The question is at which biaxial strain in the (100) plane the volume per atom of Ba2ZrTiO6 (P4/mmm) comes to 13.653 Å³, within 0.020 Å³. It is settled by PBEsol calculations run in VASP. The settings open to us are limited to -2.4, -1.6, -0.8 and 0 %.

Starting at −2.4 %: 13.218 Å³. Stretching a crystal usually gives it more volume. With the current value too low, that points to −0.8 %, which gives 13.512 Å³.

By a straight line through the last two points, the target lies at about −0.03 %. The run at 0 %, the closest setting available, gives 13.661 Å³. The search ends with this run, as the result lies within the tolerance.